I searched for the biaxial strain in the plane normal to [001] at which the pressure of Sb (R-3m) is 0.5 GPa, give or take 0.1 GPa, using PBE+D3(BJ) in the unnamed plane-wave code. The setup allows runs at -0.75, +0.25, +0.44 and +4.22 %, but not at any other setting.

I started at +4.22 %, which gave -2.3 GPa.

With the current value too low, and given that stretching a crystal lowers the pressure in it, the sensible next step was +0.44 %. It produced -0.3 GPa.

A straight line through the last two runs reaches the target at about -1.07 %. The nearest setting available is -0.75 %, which gave 0.4 GPa.

Since that falls inside the tolerance, no further runs were needed. In total it took three runs.

For reference, here are all of these runs in a table, in the order they were done.

```
strain (%)  pressure (GPa)
4.22                  -2.3
0.44                  -0.3
-0.75                  0.4
```